Goal: an electronic permittivity of 6.069, within 0.100, among 11 crystals of space group C2/c. Candidates are calculated singly with PBEsol in Quantum ESPRESSO. Table: minimum direct gap for each candidate, taken from earlier calculations.

| candidate | minimum direct gap (eV) |
|---|---|
| Na3BS3 | 2.61 |
| Li2CO3 | 5.19 |
| Si2SnO6 | 3.29 |
| BiSbO4 | 2.75 |
| SrC2S2N2 | 3.73 |
| Cd2P3I | 1.45 |
| Li2ZrO3 | 3.91 |
| Mg3Al2N4 | 2.78 |
| KSbS2 | 1.42 |
| SbO2 | 2.30 |
| BaS2 | 1.48 |

Guide for the search: in earlier results for crystals of space group C2/c, a larger minimum direct gap mostly came with a lower electronic permittivity. We start with Li2ZrO3 and obtain 4.200. This is too low, so the next candidate has a smaller minimum direct gap: Mg3Al2N4, at 2.78 eV. It gives 4.941. Below the target: the next choice is SbO2, with a smaller minimum direct gap of 2.30 eV, giving 5.546. The linear estimate from the last two results places the target near a minimum direct gap of 1.89 eV. The closest candidate left is BaS2 (1.48 eV), which yields 5.543. The rule of thumb fails for BaS2, whose result moved away from the target. The minimum direct gap is therefore not the only thing that counts. To bring the value up, we need a smaller minimum direct gap. KSbS2 has 1.42 eV and gives 5.999. This crystal is the one sought, and the search ends.